At which shear strain between [11-20] and [1-100] does the band gap of Li2MoGeO6 (R-3) come to 3.981 eV, within 0.007 eV? Calculations with HSE06@PBE, performed in GPAW, are used to answer this. All crystal structures had been relaxed with PBEsol before the present calculations were made. Only the following settings can be evaluated: 0, +1.5, +3 and +4.5 %.

The starting point is 0 %. The result there is 4.025 eV. The opening run was placed at the end of the range and returned a value above the target. This leaves candidate settings on one side only. The run at +3 % follows and yields 3.961 eV. A straight line through the last two runs reaches the target at about +2.1 %. The nearest available setting is +1.5 %, which gives 3.995 eV. The search ends without a setting that satisfies the tolerance. Between the adjacent settings +1.5 % and +3 % the result crosses 3.981 eV, but neither value is close enough. Of the two, +1.5 % comes closest with 3.995 eV. Interpolating linearly, the target would be reached at about +2.1 %.